Reaching a target volume per atom for PdPtGe2 (P2_1/m) by adjusting the strain along [010] under uniaxial stress

We want the volume per atom of PdPtGe2 (P2_1/m) to equal 16.11 Å³, within 0.01 Å³. The setting we vary is the strain along [010] under uniaxial stress. Each run is a PBEsol calculation in GPAW. Keep in mind that only a few settings are available. They are -3, -1.5, 0, +1.5 and +3 %.

Let us start with 0 %. The result is 16.02 Å³.

The current value is too low. Here the physics helps, since stretching a crystal usually gives it more volume. The next setting is therefore +3 %. It gives 16.11 Å³.

That is what we wanted. The target of 16.11 Å³ is reached within the tolerance, and the search ends after two runs.